### Matching a wanted shear modulus within crystals that contain silicon

Which of 8 crystals that contain silicon has a shear modulus of 169 GPa, within 1 GPa? We calculate the shear modulus for one candidate at a time with optB88-vdW in CP2K.

The table below collects the volume per atom of the candidates from earlier calculations.

| candidate | structure | volume per atom (Å³) |
|---|---|---|
| SiC | R-3m | 11.09 |
| LiInSi | half-Heusler | 20.87 |
| Si11Ge | Pmm2 | 20.65 |
| SiSeS | P3m1 | 20.36 |
| Si2Ge3Sn | Imm2 | 24.47 |
| CoSi2 | fluorite | 12.94 |
| NiSi2 | fluorite | 13.63 |
| SiSn | zinc blende | 28.36 |

For crystals that contain silicon, earlier results indicate that the volume per atom and the shear modulus mostly move in opposite directions. The search therefore picks candidates by their volume per atom.

For the first candidate, Si11Ge, the calculation yields a shear modulus of 64 GPa.

This is too low, so the next candidate has a smaller volume per atom: SiC, at 11.09 Å³. It gives 168 GPa.

This meets the target of 169 GPa, and the search stops after two runs.